**In4Se3S (single layer): setting the mean nearest-neighbour distance by share of Se replaced by Te**

The question is which share of Se replaced by Te brings the mean nearest-neighbour distance of In4Se3S (single layer) to 2.60 Å, within 0.01 Å. Calculations with r2SCAN in GPAW 26.7.0 answer it. The set of possible settings is limited to 0, 33.3, 66.7 and 100 %.

First setting: 100 %. Result: 2.72 Å. The first setting lay at the edge of the range. The resulting value was too high. The search could only continue in one direction. It continued with 66.7 %. The value there is 2.66 Å. Fitting a straight line to the last two points puts the target at about 33 %. The run at 33.3 %, the nearest option, gives 2.63 Å. The last step went the right way, but not far enough. The next run goes further, to 0 %. It gives 2.60 Å. This meets the target of 2.60 Å within the tolerance. The search stops after four runs.